**Looking through crystals of 5 elements for a suitable band gap**

The question here is which of 9 crystals of 5 elements has a band gap of 1.4 eV, within 0.1 eV. The band gap is calculated one candidate at a time with optB86b-vdW in VASP 6.6.1. The following table shows the formation energy of the candidates, which is known from earlier calculations.

```
candidate            formation energy (eV/atom)
Al2Ga2Sb2PN (P2)                         -0.172
Zn3HgTeSe2S (Pm)                         -0.472
Zn3PbTeSe2S (Pm)                         -0.501
TiSi2GeN4O2 (P1)                         -1.479
ReWMo2P4I4 (Pm)                          -0.067
MgZn3TeSe2S (Pm)                         -0.743
AlGaInBiSb4 (I-4)                         0.057
Zn3GeTeSe2S (Pm)                         -0.473
Zn2AlAgSe2S2 (Fmm2)                      -0.745
```

Among crystals of 5 elements, the band gap has mostly been found to decrease as the formation energy becomes higher in earlier results, so this helped decide which candidate to try next.

Starting with ReWMo2P4I4, the band gap comes out as 0.0 eV. This is too low, so the next candidate has a lower formation energy: Zn2AlAgSe2S2, with -0.745 eV/atom. It gives 1.4 eV. The result is within the tolerance, which means this crystal is the answer, found after two runs.